This search fixes the pressure for which Si (P6_3/mmc) reaches a mean nearest-neighbour distance of 2.289 Å, give or take 0.003 Å. Calculations: PBEsol, Quantum ESPRESSO. The only settings we can calculate are 0, 2, 4 and 8 GPa.

At 0 GPa the calculation returns 2.347 Å. The current value is too high. Because pressure usually brings the atoms closer together, the search continues with 4 GPa and gets 2.317 Å. The linear estimate from the last two runs points to 7.7 GPa. We run at 8 GPa, the closest setting we have, and get 2.291 Å. That is within the tolerance. The search takes three runs in total.